Target: a transverse speed of sound of 3.69 km/s, within 0.09 km/s, among 8 crystals of four elements. Candidates are calculated one at a time with PBEsol in GPAW 26.7.0. The mean nearest-neighbour distance of each candidate is known from earlier calculations:

| candidate | mean nearest-neighbour distance (Å) |
|---|---|
| HfTiCN (P4/mmm) | 2.204 |
| Ca2MgCd3Sb4 (Cm) | 2.915 |
| GaInTl2Se4 (I-42m) | 2.687 |
| Nb2Co2SiGe (P-4m2) | 2.424 |
| KMnCuS2 (I-4m2) | 2.579 |
| TiIrWMo (F-43m) | 2.690 |
| CsPbI2Cl (Pmmm) | 3.209 |
| Ba2TiPbO6 (P4mm) | 2.140 |

For crystals of four elements, earlier results indicate that transverse speeds of sound mostly fall as mean nearest-neighbour distances rise. Candidates are chosen accordingly. Starting with CsPbI2Cl, the calculation gives 1.10 km/s. The value is too low. HfTiCN, with a smaller mean nearest-neighbour distance of 2.204 Å, comes next and gives 4.56 km/s. The last two results, joined by a straight line, place the target near a mean nearest-neighbour distance of 2.457 Å. Nb2Co2SiGe, with 2.424 Å, is closest of those left. Result: 3.82 km/s. By a linear estimate from the last two results, the target lies at about 2.463 Å in mean nearest-neighbour distance. Next is KMnCuS2 (2.579 Å): 2.26 km/s. The search ended without a match. The results so far and the search rule place the wanted mean nearest-neighbour distance between 2.424 Å and 2.579 Å. No untried candidate falls in that range. The closest result was for Nb2Co2SiGe, at 3.82 km/s.